Calculations with PBE in GPAW determine which strain along [100] under uniaxial stress brings the volume per atom of MgZn3O4 (Pmm2) to 12.316 Å³, within 0.006 Å³. The settings at which a run can be performed are -1.6, -0.8, 0, +0.8 and +1.6 %, and no intermediate values are available.

At 0 %, the first calculation yields 12.288 Å³. The current value is too low. Since stretching a crystal usually gives it more volume, the next run moves to +1.6 %, which gives 12.341 Å³. By a linear estimate through the last two points, the target lies at about +0.85 %. The next run uses +0.8 % and yields 12.316 Å³. This meets the target of 12.316 Å³ within the tolerance, and the search is complete after three runs.